Adjusting the strain along [0001] under uniaxial stress to obtain a chosen minimum direct gap for MgZnO2 (P3m1)

This part of the report searches for the strain along [0001] under uniaxial stress that gives MgZnO2 (P3m1) a minimum direct gap of 2.295 eV, within 0.006 eV, based on calculations with r2SCAN in VASP. Only the settings 0, +1.5, +3 and +4.5 % were available for the runs.

I started with a run at +3 %, which gives 2.240 eV. This value is lower than the target, and to find out which way to go a second run was made at 0 %, which gives 2.307 eV.

With the target between the results for 0 % and +3 %, the setting +1.5 %, which lies between these two, was tried next and gives 2.277 eV. Neither 0 % nor +1.5 % meets the tolerance, although the target of 2.295 eV lies between their results and the two settings are neighbours. The closest result is 2.307 eV, from 0 %. Drawing a straight line between both results gives about +0.6 % for the target.